Searching crystals that contain mercury for a chosen effective hole mass

We search 9 crystals that contain mercury for one with an effective hole mass of 0.213 mₑ, within 0.040 mₑ. One candidate at a time is calculated with r2SCAN in GPAW 26.7.0. The structures used here are not relaxed with the same method. They were relaxed earlier with PBEsol.

Earlier calculations give the band gap of each candidate, as listed below.

\begin{tabular}{lr}
\hline
candidate & band gap (eV) \\
\hline
Ag2HgI4 (P-42m) & 1.42 \\
Cd3HgTe2Se2 (Pm) & 0.39 \\
Cs2HgSe2 (Pbam) & 2.30 \\
AlInHgSe4 (I-4) & 1.42 \\
Zn2CdHgSe4 (P3m1) & 0.68 \\
Na2HgSiTeSe3 (Cm) & 0.96 \\
Ga2HgS4 (I-4) & 2.19 \\
Cs4HgP2 (R-3m) & 1.12 \\
HgCdTe2 (P3m1) & 0.34 \\
\hline
\end{tabular}

Earlier results for crystals that contain mercury show that those with a larger band gap mostly have a larger effective hole mass. This rule guides the choice of the next candidate.

We start with Na2HgSiTeSe3, which gives 0.852 mₑ. To lower the result, we choose a smaller band gap. The candidate Cd3HgTe2Se2 (0.39 eV) gives 0.153 mₑ. To raise the result, we choose a larger band gap. The candidate Zn2CdHgSe4 (0.68 eV) gives 0.227 mₑ. The result lies within the tolerance around the target, which makes this crystal the answer to the search.